Calculations at the PBE level in GPAW 26.7.0 were used to locate the pressure at which Ti5Te4 (I4/m) attains a volume per atom of 20.002 Å³, to within 0.200 Å³. Runs can be carried out only at 0, 2, 4 and 8 GPa, with no intermediate settings.

A first calculation at 4 GPa gives a value of 20.480 Å³. It is known that pressure lowers the volume per atom. As the value reached so far is too high, the search moves to the side this points to, where 8 GPa gives 19.655 Å³. Although the target of 20.002 Å³ falls between the results for 4 GPa and 8 GPa, which are neighbours among the available settings, neither lies within the tolerance. We therefore report 8 GPa as the closest setting, with 19.655 Å³. A straight line through the two results crosses the target at about 6.3 GPa.